Search over the biaxial strain in the (001) plane for a desired density of Ni3O4 (Fd-3m)

The question here is at which biaxial strain in the (001) plane the density of Ni3O4 (Fd-3m) reaches 6.124 g/cm³, within 0.005 g/cm³. We answer it with PBEsol calculations in the unnamed plane-wave code. The available settings for this search are 0, +1, +2 and +3 %, so the answer has to be taken from these alone.

We begin at 0 %, which yields 6.208 g/cm³. Because stretching a crystal usually lowers its density, a result that is too high tells us which side of the range to try next. We therefore choose +1 % and obtain 6.168 g/cm³. A straight line through the last two runs reaches the target at about +2.1 %. The nearest available setting is +2 %, which gives 6.134 g/cm³. That moved in the right direction, though not far enough. Continuing to +3 % gives 6.110 g/cm³. Since the settings +2 % and +3 % are neighbours and their results bracket the target of 6.124 g/cm³ without either falling within the tolerance, no available setting satisfies the requirement. The closest is +2 %, which gives 6.134 g/cm³. A straight-line estimate puts the target at about +2.4 %.